The aim here is to find the biaxial strain in the (0001) plane at which the strain normal to the plane of LaMg2Ni9 (R-3m) comes to -0.7 %, within 0.1 %. Each step is a PBEsol calculation run in Quantum ESPRESSO. Since calculations could be done at -1, -0.5, +0.5 and +1 % only, the question must be answered among these values.

The first run, at +0.5 %, gives -0.3 %.

+1 % is the next choice: the value is too high, and a crystal that is stretched in a plane usually gets thinner across it. It yields -0.7 %.

This lies within the tolerance, so -0.7 % counts as reached after two runs in total.